Target: a density of 5.48 g/cm³ for BaSrZr2O6 (P4/mmm), within 0.01 g/cm³. The setting to vary is the biaxial strain in the (001) plane. All runs use PET-MAD-S 1.6 in UPET 0.3.1. The search is limited to 0, +1, +2 and +3 %. Runs cannot be made at any other setting.

The first run is at +1 %. It gives 5.66 g/cm³. The value so far is too high. It is known that stretching a crystal usually lowers its density. The next setting is therefore +3 %. It gives 5.49 g/cm³. The result meets the target of 5.48 g/cm³ within the tolerance. The search stops after two runs.